For 10 crystals of space group I-4m2, the aim is to find one with a volume per atom of 16.236 Å³ (tolerance 0.700 Å³). The volume per atom was obtained one candidate at a time, using AM05 in SIESTA 5.4.2. For each candidate, the mean atomic mass is already available:

```
candidate  mean atomic mass (u)
TiGeO4                     30.7
TiSiO4                     23.3
Ga5Sb4As                   91.1
Ag2PdGeO4                  57.3
Sc2InN3                    41.1
CaCoNiAs2                  61.5
Cd5TeS4                    81.8
CuAg2Sn                    99.5
TiSnO4                     38.4
Al2Ga3Sb5                  87.2
```

Earlier results for crystals of space group I-4m2 indicate that those with a higher mean atomic mass mostly have a larger volume per atom, and the choice was guided by this. A first calculation for Cd5TeS4 yields 27.155 Å³. As the result is above the target, Sc2InN3 was chosen next for its lower mean atomic mass (41.1 u). This gives 14.770 Å³. Too low a value is obtained, so the search moves to a higher mean atomic mass. Ag2PdGeO4, at 57.3 u, gives 12.086 Å³. Against expectation from mean atomic mass, the result for Ag2PdGeO4 is further off. Thus mean atomic mass is not all that counts, and the search proceeds. To bring the result up, CaCoNiAs2 was tried, having a higher mean atomic mass of 61.5 u. It gives 16.078 Å³. With the target of 16.236 Å³ matched within tolerance, the search ends at this crystal after four runs.